We look for a density of states near the Fermi level of 0.78 states/eV per atom, within 0.02 states/eV per atom, among 11 crystals that contain tantalum. The density of states near the Fermi level is calculated with PBEsol in FLEUR MaX-R8.1, one candidate at a time. The structures used here come from an earlier relaxation with PBE. The table below gives the known mean atomic mass of each candidate.

```
candidate,mean atomic mass (u)
TaSi (I-4m2),105
TiTa3P4 (Pm-3m),89
HfTa2NbC4 (Cmmm),85
TiTaMo6 (P4/mmm),101
MgTaO3 (cubic perovskite),51
Ta2Sb (P6_3/mmc),161
Hf2Ta2CN3 (P-6m2),97
HfTa3Si4 (Pmm2),104
Ta3As5 (Pmmm),115
HfTa2N3 (P-3m1),97
TaNbWC3 (Imm2),82
```

Earlier results for crystals that contain tantalum show that those with a higher mean atomic mass mostly have a higher density of states near the Fermi level. We use this to guide the choice.

1. First candidate: HfTa2NbC4. Its density of states near the Fermi level is 0.32 states/eV per atom.
2. That is too low. So next we pick a crystal with a higher mean atomic mass: Ta2Sb, at 161 u. It gives 0.77 states/eV per atom.

Target met: Ta2Sb comes out at 0.77 states/eV per atom. In total we made two runs.